Among 9 elemental crystals, one is sought whose density of states near the Fermi level lies within 0.01 states/eV per atom of 0.38 states/eV per atom. Each candidate is calculated in turn with PBE+D3 in GPAW. Values of volume per atom from earlier calculations are given for all candidates in the table below.

```
candidate      volume per atom (Å³)
Cd (P6/mmm)                    22.3
Al (fcc)                       16.1
In (hcp)                       26.5
Si (I4_1/amd)                  15.2
Cd (hcp)                       21.5
In (I4/mmm)                    26.3
Ga (fcc)                       18.3
Se (Pm-3m)                     22.1
In (P6/mmm)                    26.7
```

The choice is guided by earlier results for elemental crystals: in most of them, a larger volume per atom is accompanied by a higher density of states near the Fermi level.

1. The first candidate is In (P6/mmm), and its density of states near the Fermi level comes out at 0.53 states/eV per atom.
2. Too high. Moving to a smaller volume per atom, the search takes Ga, whose volume per atom is 18.3 Å³, and obtains 0.38 states/eV per atom.

This crystal meets the target of 0.38 states/eV per atom, which concludes the search after two runs.